This search addresses the biaxial strain in the (001) plane at which GaBAs2 (P-4m2) attains an in-plane stress of -2.2 GPa (tolerance 0.5 GPa), using GPAW 26.7.0 at the LDA level. The accessible settings were limited to -2.4, -1.2, +1.2 and +2.4 %, and no intermediate values were considered.

The first run, at +2.4 %, gives 4.1 GPa. The current value was too high. Given that more stretching needs more tensile stress, a run at -1.2 % was carried out, and -2.4 GPa was found. The target of -2.2 GPa is thus met at -1.2 %, with -2.4 GPa, after two runs.